To find which of 11 elemental crystals reaches a Fermi velocity of 13.212 ×10⁵ m/s within 0.400 ×10⁵ m/s, the candidates are calculated one by one with optB86b-vdW in VASP. From earlier calculations, the volume per atom is available for every candidate. These values appear in the table that follows.

```
candidate  structure  volume per atom (Å³)
Na               bcc                  36.5
Hf               bcc                  21.6
In            I4/mmm                  26.5
Ag               bcc                  17.2
Ta               fcc                  18.5
Sn             Pm-3m                  28.7
Ir               fcc                  14.4
Ni               bcc                  10.7
Pb               fcc                  30.9
Pd               bcc                  15.0
Ag          P6_3/mmc                  17.1
```

Earlier results for elemental crystals show that those with a larger volume per atom mostly have a higher Fermi velocity. This guides the choice among the candidates.

1. A first calculation for Pb yields 13.861 ×10⁵ m/s.
2. Next comes Sn, chosen for its smaller volume per atom of 28.7 Å³ because the last result was too high, and it yields 13.087 ×10⁵ m/s.

With this result inside the tolerance, the search among crystals ends after two runs.